HSE06 calculations in VASP 6.6.1 locate the strain along [001] under uniaxial stress that gives Hf2Sn2SeS7 (Cm) a minimum direct gap of 0.780 eV, within 0.010 eV. A prior r2SCAN relaxation fixes the structures used here. We can run calculations only at 0, +1, +2 and +3 %.

Starting at 0 %, the result is 1.029 eV. The search opens at the extreme end of the range, and the result there is too high. That leaves settings on one side only. We run +2 % next and obtain 0.862 eV. The linear estimate from the last two runs puts the target near +3.0 %. We run the closest setting, +3 %, and get 0.776 eV. This is close enough to 0.780 eV to meet the tolerance, so no further runs follow.

The table below gives the full sequence of runs, in the order in which we made them.

```
strain (%)  minimum direct gap (eV)
0                             1.029
2                             0.862
3                             0.776
```